Locating the biaxial strain in the (001) plane at which HfSi (Pnma) attains a target mean nearest-neighbour distance

The aim is to find the biaxial strain in the (001) plane that brings the mean nearest-neighbour distance of HfSi (Pnma) to 2.5803 Å with a tolerance of 0.0030 Å. Calculations are carried out at the PBE level in GPAW. No settings other than -3, -2, -1 and 0 % were included in the calculations.

Starting at 0 %, we obtain 2.5941 Å. The present value is too high. Because stretching a crystal usually moves its atoms apart, the appropriate next setting is -1 %, and this yields 2.5784 Å. This value meets the target within the tolerance, and no further calculations are required. Interpolating between the calculated points, the target of 2.5803 Å itself would be attained at about -0.88 %.